Finding the right biaxial strain in the (001) plane for a chosen maximum zone-centre phonon frequency without LO shift in Fe2NiPt5 (I4/mmm)

At which biaxial strain in the (001) plane does the maximum zone-centre phonon frequency without LO shift of Fe2NiPt5 (I4/mmm) reach 230.33 cm⁻¹, to within 1.00 cm⁻¹? Calculations with r2SCAN in the unnamed code can answer that. The search is confined to -3.6, -2.4, -1.2 and 0 %, as these are the only settings at which runs can be made.

At 0 %, the starting point, the result is 227.55 cm⁻¹.

A shortfall at the very edge of the range tells us where not to look. The search therefore continues on the one remaining side with −1.2 %, which returns 232.52 cm⁻¹. The two neighbouring settings −1.2 % and 0 % straddle the target of 230.33 cm⁻¹, but neither result is close enough to count. The smaller miss belongs to −1.2 %, with 232.52 cm⁻¹. Joining the two results with a straight line puts the target at about −0.7 %.